# Dependence of the lattice parameter c of ZrSiC2 (R3m) on pressure

This search addresses the pressure at which ZrSiC2 (R3m) attains a lattice parameter c of 16.64 Å (tolerance 0.02 Å), using GPAW at the r2SCAN level. No settings other than 0, 5, 10 and 20 GPa were available for the calculations.

The first run, at 0 GPa, gives 16.88 Å. The current value was too high. Given that pressure usually shortens the lattice parameters, a run at 5 GPa was carried out, and 16.75 Å was found.

The target is estimated at roughly 9.2 GPa by a straight line through the last two points. The calculation is performed at the nearest available setting, 10 GPa, giving 16.64 Å. The result falls within the tolerance, and the search was terminated at this point.